### A prescribed density for PbZrO3 (Amm2) and the pressure required to reach it

It is asked at which pressure the density of PbZrO3 (Amm2) reaches 8.298 g/cm³, within 0.020 g/cm³. The question is answered by calculations with LDA in VASP. The settings open to calculation are restricted to 0, 1.5, 3 and 6 GPa.

The first run, at 1.5 GPa, gives 8.215 g/cm³.

Because the current result is too low and pressure raises the density, the search proceeds to 3 GPa. The value found there is 8.295 g/cm³.

This value lies within the tolerance of the target, so the search is concluded after two runs.